### Co3NiSi8 (R-3m): setting the density by pressure

Search log for Co3NiSi8 (R-3m): which pressure gives a density of 5.079 g/cm³, with a tolerance of 0.020 g/cm³? Each point is a PBE calculation in VASP 6.6.1. We can run at 0, 5, 10 and 20 GPa, with nothing in between.

A first run is made at 20 GPa and gives 5.417 g/cm³.

Result too high at this point. It is known that pressure raises the density. Following that, 5 GPa was tried and gave 5.071 g/cm³.

Close enough to 5.079 g/cm³. Done after two runs.

An exact 5.079 g/cm³ would lie at roughly 5.35 GPa, by interpolation between the runs.